The question is which of 9 crystals of space group C2 reaches an effective hole mass of 1.12 mₑ, with a tolerance of 0.04 mₑ. PBEsol calculations in GPAW 26.7.0 test one candidate at a time.

From earlier calculations, the minimum direct gap of every candidate is already known.

```
candidate    minimum direct gap (eV)
MgZn4CdS6                      1.976
ZnHgSnSe2S2                    0.842
Al3In2As5                      0.953
MgZn4CdTe6                     1.232
Hf2Se3S                        1.926
MgZn4CdSe6                     1.236
Pb2P2S7                        1.844
Zn6Te5Se                       1.132
BiSbS3                         1.109
```

For crystals of space group C2, earlier results show that the effective hole mass is mostly larger when the minimum direct gap is larger, so the next candidate is chosen with that in mind. First up is Hf2Se3S, with a result of 1.97 mₑ. Since the value is too high, MgZn4CdTe6 follows, with its smaller minimum direct gap of 1.232 eV. The result is 0.21 mₑ. The result is too low. Next is Pb2P2S7, whose minimum direct gap is larger at 1.844 eV, and it gives 1.10 mₑ. It is therefore the crystal that was sought, and no further candidates need checking.